### Searching films with (001) faces for a set ionisation energy

Which of 14 films with (001) faces had an ionisation energy of 4.598 eV, within 0.100 eV? We calculated one candidate after another with PBEsol in Quantum ESPRESSO 7.5. Each candidate's band gap, taken from earlier calculations, is given in the table.

| candidate | crystal structure | film | band gap (eV) |
|---|---|---|---|
| CaTiO3(001) | Pnma | 8.0 Å | 2.29 |
| NaH(001) | rock salt | 16.8 Å | 3.25 |
| Ca3Mo3S4O8(001) | – | 8 Å, S at the surface | 1.66 |
| NaClO4(001) | Cmcm | 7.1 Å | 5.65 |
| Al4GeO8(001) | C2/m | 15.1 Å | 2.08 |
| K4NaCl5(001) | I4/m | 6.1 Å | 4.97 |
| MnO2(001) | Pnma | 9.3 Å | 0.31 |
| TiGeO4(001) | P2_1/c | 7.4 Å | 1.89 |
| KF(001) | rock salt | 5.3 Å | 5.17 |
| ScGaO3(001) | Pnma | 5.0 Å | 3.00 |
| NaClO3(001) | P2_1/m | 6.2 Å | 5.37 |
| HfGeO4(001) | I4_1/a | 10.4 Å | 3.78 |
| MgWO4(001) | P2/c | 9.9 Å | 3.20 |
| CaMgSi(001) | Pnma | 8.2 Å | 0.21 |

Earlier results for films with (001) faces showed that those with a larger band gap mostly had a higher ionisation energy, and this guided the choice.

The first candidate was NaClO4(001), with an ionisation energy of 7.643 eV. Since the result was too high, we chose Ca3Mo3S4O8(001), with a smaller band gap of 1.66 eV. It gave 6.513 eV. To bring the value down, we picked CaMgSi(001), with a smaller band gap of 0.21 eV, and obtained 2.692 eV. Following a straight line through the last two points to a band gap of about 0.93 eV, we chose MnO2(001) (0.31 eV). The result was 6.404 eV. The search closed after four runs without a result. Judged by the values obtained and the rule guiding the search, the band gap sought lay between 0.21 eV and 0.31 eV. None of the candidates not yet computed fell within those limits. The closest value was 6.404 eV, for MnO2(001).